So we have 11 crystals that contain aluminium to pick from. Target minimum direct gap: 2.0 eV, tolerance 0.1 eV. Calculations are vdW-DF-cx in Quantum ESPRESSO, one crystal at a time. The structures weren't relaxed with the same method. That was done beforehand with PBE.

Here's the mean atomic mass of each candidate. That part is known already.

<table>
<tr><th>candidate</th><th>mean atomic mass (u)</th></tr>
<tr><td>YAlIn2N4 (P3m1)</td><td>50</td></tr>
<tr><td>AlGaSb2N4 (Pm)</td><td>50</td></tr>
<tr><td>AlP (wurtzite)</td><td>29</td></tr>
<tr><td>AlGaIn2N4 (Pm)</td><td>48</td></tr>
<tr><td>Al4SbAs2P (P3m1)</td><td>51</td></tr>
<tr><td>AlGa3P4 (R3m)</td><td>45</td></tr>
<tr><td>AlGaIn2N4 (P3m1)</td><td>48</td></tr>
<tr><td>AlInB2N4 (R3m)</td><td>27</td></tr>
<tr><td>ScAlIn2N4 (P3m1)</td><td>45</td></tr>
<tr><td>Al3InN4 (P-6m2)</td><td>31</td></tr>
<tr><td>GaAlN2 (Cm)</td><td>31</td></tr>
</table>

Earlier results on crystals that contain aluminium tell us something. Mean atomic masses and minimum direct gaps mostly move in opposite directions there. A higher mean atomic mass points to a smaller minimum direct gap. That guides the search.

First candidate: YAlIn2N4. Result: 0.7 eV. The value is too low, so we move to a lower mean atomic mass. We take Al3InN4 (31 u) and get 2.0 eV. Good. This is the crystal we wanted.